The question here is what pressure brings the lattice parameter a of Ru (hcp) to 2.684 Å, within 0.002 Å. Runs with rSCAN in VASP 6.6.1 are used to find it. The data set contains runs for 0, 4, 8, 12 and 16 GPa, and for no other settings.

The search starts at 16 GPa, where the result is 2.666 Å. The value so far is too low. Since pressure usually shortens the lattice parameters, the next run uses 12 GPa, which gives 2.675 Å. A linear estimate from the last two runs gives about 8.0 GPa. The next run is therefore at 8 GPa, the nearest available setting, and the result is 2.684 Å. Since this falls within the tolerance, the search is complete.